For ZnCl2 (R-3m), the question was which pressure would bring the electronic permittivity to 3.67, within 0.01. Runs with PBE+D3(BJ) in VASP 6.6.1 were made to settle it. Calculations were limited to the settings 0, 0.5, 1 and 1.5 GPa.

Starting at 0 GPa, we found 3.56. With the first run at the end of the available range and its result too low, every remaining candidate lay on one side. We took 1 GPa next and obtained 3.67. The value was within the tolerance of the target, which ended the search.